# Searching crystals of space group P2_1/m for a given band gap

We are looking among 13 crystals of space group P2_1/m for one with a band gap of 5.865 eV, give or take 0.100 eV. Each candidate is calculated separately with PBE0@PBE in GPAW. We used structures already relaxed with PBEsol and did not relax them again.

Here is the mean atomic mass of every candidate, which we know beforehand.

| candidate | mean atomic mass (u) |
|---|---|
| HfSnO4 | 60.20 |
| NaHO | 13.33 |
| InBiS3 | 84.00 |
| BaSeS3 | 62.50 |
| AgBi2S3Cl | 93.92 |
| Y2O3 | 45.16 |
| AlBiS3 | 66.43 |
| BaSeO3 | 52.86 |
| Bi4SeS5 | 107.52 |
| Si2CN4 | 17.74 |
| BaCSNCl | 46.17 |
| GaBiS3 | 74.98 |
| ZrHfO4 | 55.62 |

For crystals of space group P2_1/m, earlier results point to a pattern: when the mean atomic mass is higher, the band gap is mostly smaller. We choose candidates with that in mind.

1. First up is HfSnO4, which gives 5.109 eV.
2. Too low, which points to a lower mean atomic mass. BaCSNCl, at 46.17 u, gives 5.929 eV.

That matches the target 5.865 eV within the tolerance, so this is the crystal we wanted.